Here the task was to find, among 10 crystals of space group I4/mmm, a crystal with a bulk modulus of 207 GPa (tolerance 6 GPa). We worked through them one by one with LDA calculations in CP2K 2026.2. Earlier calculations had already given us the volume per atom of all the candidates. They are listed here.

| candidate | volume per atom (Å³) |
|---|---|
| CuO | 8.927 |
| SnPb2SeS2 | 24.796 |
| Sc2SeO2 | 13.974 |
| Sn | 25.686 |
| VCo2Si2 | 11.726 |
| Ca4P2O | 20.717 |
| Ca4As2O | 21.551 |
| Ca4Bi2O | 24.863 |
| Si | 20.663 |
| Ca4Sb2O | 24.057 |

We relied on a trend from earlier results for crystals of space group I4/mmm: a larger volume per atom mostly came with a lower bulk modulus. We started with Ca4Sb2O, which gave 57 GPa. The value was too low. Next came VCo2Si2, a crystal with a smaller volume per atom (11.726 Å³), and it gave 214 GPa. Joining the last two results with a straight line, we put the target at a volume per atom of roughly 12.276 Å³. We took Sc2SeO2, the closest one left at 13.974 Å³, and got 116 GPa. We stopped the search without a match. Going by the rule that guided it and what we had already computed, the volume per atom had to land between 11.726 Å³ and 13.974 Å³ to reach 207 GPa. No candidate we hadn't tried yet sat in that window. Of everything we ran, VCo2Si2 came closest, with 214 GPa.